The target is a density of 15.948 g/cm³ for Co (fcc). A deviation of up to 0.600 g/cm³ is acceptable. We change the share of Co replaced by Pt and calculate with PBEsol in VASP 6.6.1. Keep in mind that only a few settings are available. They are 0, 12.5, 50, 87.5 and 100 %.

At 87.5 %, the first calculation yields 20.277 g/cm³. The result is above the target. We do not yet know the direction to move. We try 100 % and get 21.567 g/cm³. A straight line through the two latest points crosses the target at roughly 46 %. So we go to 50 %, the nearest setting. This gives 16.338 g/cm³. This is within the tolerance. So the search stops here.

For reference, the following table collects all the runs in the order we made them.

```
share replaced (%)  density (g/cm³)
87.5                         20.277
100                          21.567
50                           16.338
```